## Finding a crystal with a given maximum zone-centre phonon frequency without LO shift among crystals that contain titanium

Goal: among 9 crystals that contain titanium, find one whose maximum zone-centre phonon frequency without LO shift is 672.0 cm⁻¹ within 20.0 cm⁻¹. Method: SevenNet-l3i5 calculations in SevenNet, one candidate after another. The following table gives the mean nearest-neighbour distance of the candidates, taken from earlier calculations.

\begin{tabular}{lrr}
\hline
candidate & structure & mean nearest-neighbour distance (Å) \\
\hline
TiPb3O6 & P4/mmm & 2.1684 \\
KLaTi2O6 & Amm2 & 2.0704 \\
Sr2TiPbO6 & I4/m & 2.1242 \\
TiCoRuSi6 & Imm2 & 2.3812 \\
ZrTi2WO8 & Pmmm & 2.0172 \\
TiFeSb4 & I422 & 2.8269 \\
TiCoIrSi2 & Cmme & 2.3846 \\
HfTi4CrN6 & P3m1 & 2.1186 \\
TiNb & Cmmm & 2.7920 \\
\hline
\end{tabular}

To decide which candidate to try, we use what is known about crystals that contain titanium. Earlier results show that those with a larger mean nearest-neighbour distance mostly have a lower maximum zone-centre phonon frequency without LO shift.

The first candidate is TiFeSb4. Its maximum zone-centre phonon frequency without LO shift comes out as 233.9 cm⁻¹.

The result is below the target. The next choice is a crystal with a smaller mean nearest-neighbour distance: TiPb3O6, at 2.1684 Å. It gives 680.5 cm⁻¹.

This matches the target of 672.0 cm⁻¹ within the tolerance, so this crystal is the one we are looking for.